Y3Ni13B2 (P6/mmm): adjusting biaxial strain in the (0001) plane to reach a required density

We seek the biaxial strain in the (0001) plane for which the calculated density of Y3Ni13B2 (P6/mmm) equals 7.513 g/cm³ within 0.006 g/cm³. All runs use CHGNet 0.3.0 in the chgnet package. Calculations are available only at the following settings: 0, +0.5, +1 and +1.5 %.

The first run, at 0 %, gives 7.558 g/cm³. So far the value is too high. It is known that stretching a crystal usually lowers its density. The search therefore moves to +1 %, with the result 7.498 g/cm³.

The results at 0 % and +1 % bracket the target. A run at +0.5 %, between them, gives 7.526 g/cm³. Thus no setting qualifies. The target of 7.513 g/cm³ is bracketed by +0.5 % and +1 %, adjacent in the list of settings, and both fall outside the tolerance. Closest: +0.5 %, with 7.526 g/cm³. Linear interpolation between the two results: about +0.73 %.

For reference, the runs described so far are listed below in chronological order.

```
strain (%),density (g/cm³)
0,7.558
1,7.498
0.5,7.526
```